## Which of the crystals of space group I-4 that contain sulfur has the shear modulus we want

Out of 8 crystals of space group I-4 that contain sulfur, we want the one with a shear modulus of 20 GPa, give or take 1 GPa. Each candidate gets its own r2SCAN run in the unnamed plane-wave code.

Here is what earlier calculations give for the formation energy of each candidate.

| candidate | formation energy (eV/atom) |
|---|---|
| AlGaAg2S4 | -0.7929 |
| GaInAg2S4 | -0.6243 |
| AuPS4 | -0.0993 |
| InPS4 | -0.5205 |
| ZnAg2SnS4 | -0.5180 |
| Ga2CdS4 | -0.8685 |
| BeSO4 | -1.9866 |
| Li2CdSiS4 | -1.1503 |

Earlier results for crystals of space group I-4 that contain sulfur show a pattern. Those with a higher formation energy mostly have a lower shear modulus. We use that to pick the next candidate. We start with ZnAg2SnS4. Its shear modulus comes out at 17 GPa. The value is too low, so we move to a lower formation energy. We take AlGaAg2S4 (-0.7929 eV/atom) and get 20 GPa. This crystal fits. The search ends here.